Which of 11 crystals of space group P-43m has a minimum direct gap of 2.2 eV, within 0.2 eV? I calculate the minimum direct gap candidate by candidate with HSE06 in VASP. The crystal structures were relaxed beforehand with r2SCAN.

The mean atomic mass is already known for each candidate:

```
candidate,mean atomic mass (u)
Cu3AgBr4,77
Mg3ZnSe4,57
Mg3ZnO4,25
Mg3ZnS4,33
Ga3AlAs4,67
AlB3Sb4,68
ZrHf3O8,63
Hf3TiO8,59
Al3InAs4,62
Ga4BiP3,73
TaCu3Se4,86
```

I guide the choice by a trend seen in earlier results for crystals of space group P-43m: those with a higher mean atomic mass mostly have a smaller minimum direct gap.

1. I start with Mg3ZnS4. Its minimum direct gap comes out as 4.1 eV.
2. The value is above the target. I move to Mg3ZnSe4, whose mean atomic mass is higher (57 u), and obtain 3.2 eV.
3. The linear estimate points to a mean atomic mass of about 84 u. I take TaCu3Se4, whose mean atomic mass of 86 u is nearest among the remaining ones, and get 1.8 eV.
4. Drawing a straight line through the last two results gives a mean atomic mass of about 78 u for the target. Of those left, Cu3AgBr4 is closest, at 77 u. The result is 2.1 eV.

The result is close enough to 2.2 eV, so this crystal is my answer.